At what biaxial strain in the (0001) plane does the in-plane stress of LiNbO3 (R3c) reach -3.319 GPa, within 0.300 GPa? Calculations with PBE in SIESTA 5.4.2 are used to answer this. Calculations are available only at -1.5, -0.75, +0.75 and +1.5 %.

The first run, at -0.75 %, gives -1.550 GPa. It is known that more stretching needs more tensile stress. With the value so far too high, the search moves to -1.5 %, which yields -3.217 GPa. With this result inside the tolerance, the search is complete after two runs.